# Locating a crystal with a specified minimum direct gap among crystals of two elements

Among 14 crystals of two elements, a crystal with a minimum direct gap of 0.62 eV, within 0.10 eV, was sought. Candidates were calculated one after another with LDA in VASP 6.6.1. Before these calculations, the structures had been relaxed using PBEsol.

The table below gives the mean atomic mass of every candidate, which was known beforehand.

| candidate | structure | mean atomic mass (u) |
|---|---|---|
| GeO2 | C2 | 34.9 |
| HgTe | P3_221 | 164.1 |
| HgO | P3_221 | 108.3 |
| Cu2O | Pn-3m | 47.7 |
| Si11Ge3 | R3m | 37.6 |
| Lu2O3 | P-3m1 | 79.6 |
| Si3Ge2 | C2/m | 45.9 |
| HgSe | P3_221 | 139.8 |
| SbO2 | C2/c | 51.3 |
| Al2O3 | R-3 | 20.4 |
| ZrO2 | P4_2/nmc | 41.1 |
| HgS | P3_221 | 116.3 |
| AlP | wurtzite | 29.0 |
| ZnS | NiAs type | 48.7 |

Earlier results for crystals of two elements showed that those with a higher mean atomic mass mostly had a smaller minimum direct gap, and this guided the choice of candidates.

The calculation for GeO2, the first candidate, gave 3.53 eV.

This was too high, so a crystal with a higher mean atomic mass was tried next: HgO, with a mean atomic mass of 108.3 u. It gave 1.51 eV.

A linear estimate from the last two results put the target near a mean atomic mass of 140.6 u. The closest remaining candidate was HgSe (139.8 u), which gave 0.64 eV.

This crystal met the target within the tolerance, which concluded the search after three runs.